## Which of the crystals of space group P6_3mc has the wanted minimum direct gap

Our search covers 9 crystals of space group P6_3mc. The target is a minimum direct gap of 5.97 eV with a tolerance of 0.10 eV. Each step is one calculation with HSE06@PBE in GPAW 26.7.0. These results rest on structures relaxed with r2SCAN, which is another method than the one used here.

Each candidate comes with a known mean atomic mass, as listed here.

<table>
<tr><th>candidate</th><th>mean atomic mass (u)</th></tr>
<tr><td>Si2GeC3</td><td>27.47</td></tr>
<tr><td>ZnO</td><td>40.69</td></tr>
<tr><td>K6ZnTe4</td><td>73.67</td></tr>
<tr><td>SiGeO4</td><td>27.45</td></tr>
<tr><td>K6ZnSe4</td><td>55.99</td></tr>
<tr><td>YTeCl</td><td>83.99</td></tr>
<tr><td>Al2BN3</td><td>17.80</td></tr>
<tr><td>K6ZnS4</td><td>38.93</td></tr>
<tr><td>CsTaS3</td><td>82.01</td></tr>
</table>

In earlier results for crystals of space group P6_3mc, crystals with a higher mean atomic mass mostly show a smaller minimum direct gap. The choice of candidate follows this trend.

We begin with YTeCl. Its minimum direct gap comes out as 3.10 eV.

The value is below the target. We therefore choose ZnO, which has a lower mean atomic mass of 40.69 u, and obtain 2.51 eV.

This is a setback. ZnO lands further from the target, contrary to the rule of thumb, which shows that the mean atomic mass is not the only factor. We keep searching. We are below the target, so the next crystal should have a lower mean atomic mass. Al2BN3 fits, with 17.80 u, and gives 6.01 eV.

The result lies within the tolerance, so we have found the crystal we wanted after three runs.